The question is at which strain along [100] under uniaxial stress the density of CrFeSi2 (P2_1) reaches 5.823 g/cm³, within 0.006 g/cm³. Calculations with SevenNet-l3i5 in SevenNet answer it. Runs are available only at -1.5, 0, +1.5 and +3 %.

At 0 %, the first run gives 5.867 g/cm³. The last result was too high. The next setting was chosen on the side indicated by a known effect. That effect is that stretching a crystal usually lowers its density. With +1.5 %, the value is 5.840 g/cm³. A straight line through the last two results meets the target near +2.4 %. The run at +3 % gives 5.812 g/cm³. No setting meets the target of 5.823 g/cm³. The two neighbouring settings +1.5 % and +3 % give results on either side of it. Both miss the tolerance. The best available setting is +3 %, which gives 5.812 g/cm³. Linear interpolation puts the target near +2.4 %.